The aim is to find, among 11 crystals that contain silicon, one with a minimum direct gap of 1.607 eV, within 0.100 eV. Candidates are calculated one by one with LDA in SIESTA. Earlier calculations give the formation energy of each candidate:

| candidate | formation energy (eV/atom) |
|---|---|
| Si2Ge3Sn (I-4m2) | 0.055 |
| HfSiC2 (R3m) | -0.037 |
| HfSi3C4 (P3m1) | -0.125 |
| Si2GeN4 (P2_1/m) | -1.218 |
| MgSiAs2 (Pna2_1) | -0.300 |
| BaSiO3 (cubic perovskite) | -3.067 |
| Si6GeC5 (P31m) | -0.025 |
| TiSiC2 (P6_3mc) | -0.090 |
| HfSiO4 (I4_1/amd) | -3.636 |
| SiC (Imm2) | 0.476 |
| SiGe3 (Cmcm) | 0.012 |

In earlier results for crystals that contain silicon, formation energy and minimum direct gap mostly move in opposite directions. A candidate with a higher formation energy is therefore expected to have a smaller minimum direct gap.

The search starts with HfSiC2, which gives 1.169 eV.

That is too low, so the next candidate has a lower formation energy: MgSiAs2, at -0.300 eV/atom. It gives 1.699 eV.

This is the crystal that was looked for, so the search ends.